Goal: which of 10 crystals that contain zinc has a band gap of 2.78 eV, within 0.08 eV? Band gap calculated one candidate at a time, with HSE06 in VASP 6.6.1. Relaxation was done separately, with PBE.

Table of candidates with their known mean atomic mass:

```
candidate    structure  mean atomic mass (u)
ZnCdO2             R3m                  52.4
MgZn3O4           Pmm2                  35.6
ZnWO4             P2/c                  52.2
ZnCd3Se2S2        P3m1                  78.1
MgZnIn4S8        F-43m                  57.5
Zn2Cd2Te3Se       Fmm2                 102.2
MgZnSn2O6           R3                  42.3
MnZnTe2             Cm                  93.9
ZnSe2             Pa-3                  74.4
ZnAl2P2I2           C2                  62.2
```

Among crystals that contain zinc, earlier results link a higher mean atomic mass to a smaller band gap in most cases. The choice follows this.

First calculation, ZnSe2: 1.66 eV. Too low a result points to a lower mean atomic mass, and ZnCdO2, at 52.4 u, is calculated next, yielding 1.36 eV. Result for ZnCdO2 went the wrong way. Mean atomic mass alone does not decide it. Continuing. Under target, so lower mean atomic mass next. Candidate MgZn3O4, mean atomic mass 35.6 u. Result: 2.83 eV. That matches the target of 2.78 eV. This is the crystal we looked for.